Let's find the biaxial strain in the (0001) plane at which the band gap of AlGaInN3 (P3m1) hits 1.644 eV, within 0.006 eV. We use GPAW with HSE06@PBE for each run. We took the structures as relaxed with PBEsol and did not relax them again. Keep in mind that runs are possible only at 0, +0.75, +1.5 and +2.25 %, and at no other setting.

Starting at 0 %, we get 1.558 eV.
Since the first run sat at one end of the range and its value was already too low, there is only one direction left to go. So we move to +1.5 %, which gives 1.645 eV.
This is close enough to 1.644 eV, and we can stop after two runs.
For the record, an interpolation between runs puts exactly 1.644 eV at roughly +1.483 %.